The aim here is to find the thickness of a film with (10-11) faces at which the mean nearest-neighbour distance of Mo2N (R-3m) reaches 2.07 Å, to within 0.01 Å. This was done with calculations using PBE in CP2K. For this part of the report, the only settings that could be modelled were 4.9, 7.3, 9.8 and 12.2 Å.

At 9.8 Å, the first calculation gives 2.11 Å.

The result is too high, and a second point is needed to know which way to go. At 4.9 Å the value is 2.07 Å. Since this is within the tolerance, the search stopped at this point, having taken two runs.